Using PET-OMAD-S in UPET, I calculate the mean nearest-neighbour distance of one candidate at a time, looking among 15 crystals of space group Fmmm for a value of 2.66 Å within 0.01 Å.

The table shows the mean atomic mass, which is known for all candidates.

```
candidate    mean atomic mass (u)
CaCu2Si2                       45
TiW6                          164
TaW6                          183
Ti2W3                         129
Ti2W5                         145
NbW6                          171
CsK3Pd2Cl8                     53
WMo4                          114
TiMo4                          86
NaAuPb                        142
GeSn                           96
ScNbSi                         55
Zr3TaSi2Ge2                    82
MnCoNiW                        89
TaW2                          183
```

Guide for the choice: in earlier results for crystals of space group Fmmm, crystals with a higher mean atomic mass have mostly had a larger mean nearest-neighbour distance.

First, NaAuPb: 2.96 Å. Above the target, so the next candidate should have a lower mean atomic mass. CaCu2Si2, at 45 u, gives 2.51 Å. A straight line through the last two results puts the target at a mean atomic mass of about 77 u. Of those left, Zr3TaSi2Ge2 comes nearest (82 u), and it gives 2.69 Å. Too high. I pick ScNbSi, with a lower mean atomic mass of 55 u, and get 2.67 Å. That puts it within the tolerance of the target, so this is the crystal sought, found after four runs.